Determination of the biaxial strain in the (010) plane that gives SiGe (Imm2) a prescribed density

The density of SiGe (Imm2) depends on the biaxial strain in the (010) plane. The setting at which it reaches 3.903 g/cm³, within 0.004 g/cm³, is located here by calculations with Tersoff in LAMMPS 22 Jul 2025. The available settings are restricted to -0.5, 0, +0.5 and +1 %, and no intermediate values can be computed.

The initial run is made at 0 %. It gives 3.931 g/cm³. At this stage the result is too high. It is known that stretching a crystal usually lowers its density, and the search therefore moves to +1 %, where the value is 3.873 g/cm³.

A linear estimate from the last two results places the target near +0.48 %. The run is therefore made at +0.5 %, the closest setting available, and yields 3.902 g/cm³. It agrees with the target of 3.903 g/cm³ within the tolerance, which concludes the search.